Screening crystals of space group Imma for a target mean nearest-neighbour distance

This search looked for a crystal among 10 crystals of space group Imma whose mean nearest-neighbour distance was 2.038 Å to within 0.030 Å. Each candidate was calculated separately with PBEsol in VASP 6.6.1. Values of mean atomic mass, available in advance for all candidates, are listed here.

| candidate | mean atomic mass (u) |
|---|---|
| Sr3SiO | 61.39 |
| MoS3 | 48.03 |
| Co2CuS2O2 | 39.65 |
| CdAl2O4 | 32.91 |
| AlCuPt | 95.20 |
| In2CdO4 | 58.01 |
| BaGe2SnO7 | 46.66 |
| LaZn2 | 89.89 |
| CdTiO3 | 41.65 |
| LaInO3 | 60.35 |

For crystals of space group Imma, earlier results indicated that mean nearest-neighbour distance mostly rose with mean atomic mass, with a higher mean atomic mass giving a larger mean nearest-neighbour distance. Candidates were chosen accordingly. Starting with MoS3, the result was 2.230 Å. Since the last result exceeded the target, CdAl2O4 was tried next, as its mean atomic mass of 32.91 u was lower. It gave 1.889 Å. The last two results, joined by a straight line, suggested a mean atomic mass of about 39.52 u. The next run was therefore for Co2CuS2O2, at 39.65 u, and gave 2.020 Å. The tolerance was met with this crystal, and the search ended.